**Screening crystals that contain indium by Debye temperature**

Target: a Debye temperature of 245 K, within 10 K. Candidates: 9 crystals that contain indium. Each is calculated with SevenNet-l3i5 in SevenNet 0.13.0, one at a time. The following table gives the volume per atom of every candidate. The values come from earlier calculations.

| candidate | volume per atom (Å³) |
|---|---|
| Al3InN4 (P-43m) | 11.767 |
| AlGa2InSb2As2 (Cm) | 28.205 |
| AlGa4InN6 (P3m1) | 12.225 |
| In2CO (P3m1) | 16.820 |
| Al2Ga2InSb5 (C2) | 31.166 |
| InBSb2 (R3m) | 26.645 |
| ScTaInC (P3m1) | 16.818 |
| RbIn6Ni4 (P-6m2) | 20.184 |
| In2CdTe2Se2 (C2) | 34.057 |

The choice is guided by earlier results for crystals that contain indium. In these, the Debye temperature is mostly lower where the volume per atom is larger.

1. InBSb2 is calculated first. The Debye temperature is 177 K.
2. The result falls short of the target. We move to RbIn6Ni4, with a smaller volume per atom of 20.184 Å³, and get 186 K.
3. Too low. Next is In2CO, whose volume per atom is smaller at 16.820 Å³. The result is 314 K.

The search stopped after three runs. According to the results and the search rule, the wanted volume per atom lies between 16.820 Å³ and 20.184 Å³. No untried candidate has a volume per atom in this range. The closest result was 186 K, for RbIn6Ni4.